**Screening crystals of 5 elements by effective electron mass**

This search goes through 8 crystals of 5 elements, calculating one effective electron mass at a time with r2SCAN in VASP, until one comes within 0.020 mₑ of 0.159 mₑ.

From earlier calculations, the candidates have the following values of band gap.

\begin{tabular}{lrr}
\hline
candidate & structure & band gap (eV) \\
\hline
MgSiGeSnN4 & Pm & 1.27 \\
ZnCd6Hg3Te8Se2 & C2 & 0.51 \\
Au2HgSnSe3S & Cm & 0.50 \\
MgAl2In2CdS8 & Imm2 & 2.25 \\
Zn2Cd2TeSe2S & P2 & 1.10 \\
Mg2BeCd2HgTe6 & Pm & 1.54 \\
LaY3Ta2Nb2O16 & C2 & 4.18 \\
AlGa7In4As6P6 & P1 & 0.75 \\
\hline
\end{tabular}

For crystals of 5 elements, a larger band gap has mostly gone together with a larger effective electron mass in earlier results, and this helps us decide which candidate to try.

We begin with MgAl2In2CdS8. Its effective electron mass comes out as 0.420 mₑ.

Since the result is above the target, we look for a smaller band gap. Mg2BeCd2HgTe6, at 1.54 eV, gives 0.147 mₑ.

The search ends here, as this crystal matches what we were looking for.